The aim is to find which of 11 crystals of three elements has a Debye temperature of 599.9 K, within 20.0 K. The Debye temperature is calculated for one candidate at a time with PET-OMAD-S in UPET.

The table below lists the mean nearest-neighbour distance of every candidate, taken from earlier calculations.

```
candidate  structure  mean nearest-neighbour distance (Å)
RbBC7           Amm2                                 1.62
CsAu4Se3      P4/mmm                                 2.77
ZrTa3Si4          Pm                                 2.53
In5Sb4P          R3m                                 2.73
GePb2C        Pmn2_1                                 2.41
YRh3B          Pm-3m                                 2.24
HfPtSi          Pnma                                 2.55
RbLiH2        P4/mmm                                 2.66
BaPdTe        I4_1md                                 2.96
TiPtSi2       Pmn2_1                                 2.50
Al2BSb3         P3m1                                 2.47
```

Earlier results for crystals of three elements show that those with a larger mean nearest-neighbour distance mostly have a lower Debye temperature. This was used to guide the choice of the next candidate. We start with ZrTa3Si4, which gives a Debye temperature of 402.4 K. This is too low, so a crystal with a smaller mean nearest-neighbour distance is next: YRh3B, whose mean nearest-neighbour distance is 2.24 Å. It gives 409.0 K. Because this is too low, we move to a smaller mean nearest-neighbour distance and calculate RbBC7, whose mean nearest-neighbour distance is 1.62 Å. This gives 714.1 K. The search ends here without a match. After three runs, the results and the search rule place the mean nearest-neighbour distance of the wanted crystal between 1.62 Å and 2.24 Å, but no remaining candidate falls in that interval. RbBC7 came closest at 714.1 K.